### Adjusting biaxial strain in the (001) plane to reach a specified volume per atom in ZrAlB4 (Pmmm)

Target: a volume per atom of 9.560 Å³ (tolerance 0.020 Å³) for ZrAlB4 (Pmmm), to be reached by adjusting the biaxial strain in the (001) plane. Method PBEsol, code GPAW 26.7.0. The available settings are -1, 0, +1 and +2 %, and runs at any other setting are not possible.

A first calculation at 0 % yields 9.271 Å³. Because stretching a crystal usually gives it more volume, a value that is too low calls for a move toward +1 %. That run gives 9.421 Å³. A linear estimate from the last two runs puts the target near +1.9 %. The next run is at +2 %, the closest setting available, and gives 9.572 Å³. At +2 %, the result is 9.572 Å³, which meets the target of 9.560 Å³. This took three runs.

All runs described above are listed below in the order in which they were made.

```
strain (%)	volume per atom (Å³)
0	9.271
1	9.421
2	9.572
```